# Finding the strain along a shortest lattice vector under uniaxial stress that gives GeSnBi4Te8 (single layer) a chosen film height

Using PBEsol in GPAW, we search for the strain along a shortest lattice vector under uniaxial stress that gives GeSnBi4Te8 (single layer) a film height of 11.12 Å, within 0.01 Å. At settings other than -1, 0, +1 and +2 %, no runs could be done.

Starting at +2 % gives a value of 10.99 Å. With the first run at the limit of the range and its value too low, only the settings on the far side were left to try. 0 % came next and gave 11.07 Å. From a straight line through the last two runs, the target should be reached near −1.2 %. The run at −1 %, the nearest available setting, gives 11.12 Å. The target is reached at −1 %, where the value is 11.12 Å. The search took three runs.